# Finding a chosen shear modulus among crystals that contain antimony

Question: which of 11 crystals that contain antimony has a shear modulus of 13.3 GPa, within 2.0 GPa? The shear modulus is calculated for one candidate at a time, with MACE-MPA-0 in MACE.

Earlier calculations give the mean nearest-neighbour distance of each candidate:

```
candidate,mean nearest-neighbour distance (Å)
GaIn3SbP3 (R3m),2.527
In3Cu3Sb2 (Pmm2),2.681
Ga2In4Sb2AsP3 (Cm),2.550
Al3InSb2P2 (Pm),2.490
GaB3Sb3P (R3m),2.169
AlIn3SbAsP2 (Cm),2.529
PbSb2O6 (R-3m),2.066
ZnCdSb2O7 (Imma),2.040
Al2SbAs (Cm),2.527
YCd4SbS4 (P4/mmm),2.747
Cu6SbAsSe8 (Amm2),2.437
```

Choice of candidate uses a trend from earlier results: among crystals that contain antimony, those with a larger mean nearest-neighbour distance mostly have a lower shear modulus.

1. Starting with Cu6SbAsSe8, the shear modulus comes out at 15.4 GPa.
2. Since the value is too high, a crystal with a larger mean nearest-neighbour distance is chosen next. This is Al3InSb2P2, with 2.490 Å, and it gives 28.2 GPa.
3. The result for Al3InSb2P2 moved away from the target, against the rule of thumb. So the mean nearest-neighbour distance is not all that counts. To bring the value down, In3Cu3Sb2 is chosen (mean nearest-neighbour distance 2.681 Å, larger). Result: 12.3 GPa.

That matches. Search done after three runs.